The biaxial strain in the (0001) plane at which PtRu4 (P-3m1) reaches a target density of states near the Fermi level

This section describes how I searched for the biaxial strain in the (0001) plane at which the density of states near the Fermi level of PtRu4 (P-3m1) equals 0.882 states/eV per atom within 0.006 states/eV per atom, with calculations at the r2SCAN level in VASP. Only -3, -2, -1 and 0 % can be used as settings.

I started at 0 %, which gives 0.925 states/eV per atom.

First run: an extreme setting, and the value is too high. There is nothing further out in that direction, so the search moves the other way. -1 % gives 0.884 states/eV per atom. This is within the tolerance of the target, so I stopped the search here.